I wanted to find out which of 10 sheets that contain tellurium had an electron affinity of 4.16 eV, within 0.02 eV. The candidates were calculated one at a time with LAK in VASP 6.6.1.

For each candidate, the band gap was known from earlier calculations. The values were as follows.

| candidate | band gap (eV) |
|---|---|
| GaTe | 1.73 |
| GeBiSbTe4 | 1.00 |
| PbSb2Te4 | 1.02 |
| MoTe2 | 1.10 |
| SrBiTe2F | 0.83 |
| Pt2SnTe4S2 | 1.37 |
| InTe | 1.63 |
| W3MoTe8 | 1.10 |
| PbBi2Te4 | 1.36 |
| AlTe | 1.84 |

The choice was guided by earlier results for sheets that contain tellurium, in which a larger band gap was mostly found together with a smaller electron affinity. I started with MoTe2, which gave 3.81 eV. This was too low, so a crystal with a smaller band gap was chosen next: SrBiTe2F, whose band gap was 0.83 eV. It gave 4.59 eV. The last two results, joined by a straight line, pointed to a band gap of about 0.98 eV. The next candidate was therefore GeBiSbTe4, with 1.00 eV, and it gave 4.17 eV. This identified the crystal that had been sought, so no more candidates were checked.